### Screening crystals that contain titanium for their shear modulus

Using PET-MAD-S 1.6+D3(BJ) in UPET, we calculate the shear modulus of 11 crystals that contain titanium one by one until a value of 116.1 GPa, within 4.0 GPa, is found. The following table gives the mean nearest-neighbour distance for each candidate. All values come from earlier calculations.

\begin{tabular}{lrr}
\hline
candidate & structure & mean nearest-neighbour distance (Å) \\
\hline
TiO2 & Pa-3 & 1.9781 \\
HfTiS4 & I-4 & 2.2831 \\
BaTiO3 & cubic perovskite & 2.1552 \\
TiSn2Se2S4 & P-3m1 & 2.5577 \\
ZrHfTi2S8 & P3m1 & 2.4895 \\
TiSiC2 & P6\_3mc & 1.9101 \\
HfTiI8 & P2 & 2.7065 \\
Zr3TiSe4S4 & P3m1 & 2.5729 \\
TiSiC2 & R3m & 1.9172 \\
TiSn4Se2S8 & P3m1 & 2.5630 \\
HfTiBr5Cl3 & P1 & 2.4081 \\
\hline
\end{tabular}

Among crystals that contain titanium, a larger mean nearest-neighbour distance mostly goes with a lower shear modulus, as earlier results show. This tells us which candidates to try first.

Our first calculation is for TiSn4Se2S8, and the result is 22.4 GPa.

Since the value is too low, we choose TiO2, which has a smaller mean nearest-neighbour distance of 1.9781 Å. The calculation yields 117.3 GPa.

This is close enough to the target of 116.1 GPa, so this is the crystal we set out to find.